**Finding the pressure that gives NaLuTi2O6 (Amm2) a chosen density**

We want to find the pressure at which NaLuTi2O6 (Amm2) has a density of 5.365 g/cm³, with a tolerance of 0.020 g/cm³. To do this, we run CHGNet 0.3.0 calculations in the chgnet package at several settings. Keep in mind that the search is limited to the settings 0, 2.5, 5 and 7.5 GPa, because runs can only be carried out at these.

The first run, at 7.5 GPa, gives 5.749 g/cm³. The result so far is too high. Since pressure raises the density, the next setting should lie on the side that corrects this, so we ran 2.5 GPa, which gave 5.518 g/cm³.

Assuming the result changes linearly through the last two runs, the target lies at about −0.8 GPa. Using the nearest possible setting, 0 GPa, we obtain 5.377 g/cm³. The value is within the tolerance, which completes the search after three runs.

The next table gathers the runs from this section in the sequence in which they were done.

| pressure (GPa) | density (g/cm³) |
|---|---|
| 7.5 | 5.749 |
| 2.5 | 5.518 |
| 0 | 5.377 |